Searching crystals with the zinc-blende structure for a target maximum zone-centre phonon frequency without LO shift

The search covers 11 crystals with the zinc-blende structure. The goal is a maximum zone-centre phonon frequency without LO shift of 481.47 cm⁻¹, within 20.00 cm⁻¹. One by one, candidates get an RPBE calculation in GPAW. Earlier calculations supply one number per candidate: its mean nearest-neighbour distance. The table gives these numbers.

```
candidate  mean nearest-neighbour distance (Å)
GaSb                                    2.7182
BeSe                                    2.2658
TaGe                                    2.5560
WC                                      2.0434
SiC                                     1.9090
BeO                                     1.6790
InN                                     2.1999
BeS                                     2.1338
SiGe                                    2.4477
BeTe                                    2.4762
TiGe                                    2.5558
```

Among crystals with the zinc-blende structure, a larger mean nearest-neighbour distance mostly goes with a lower maximum zone-centre phonon frequency without LO shift, according to earlier results. The search uses this to pick the next candidate.

The search begins with BeS. The calculation gives 543.14 cm⁻¹. To bring the value down, we need a larger mean nearest-neighbour distance. BeSe has 2.2658 Å and gives 480.26 cm⁻¹. That is close enough to 481.47 cm⁻¹. The search among the crystals ends here.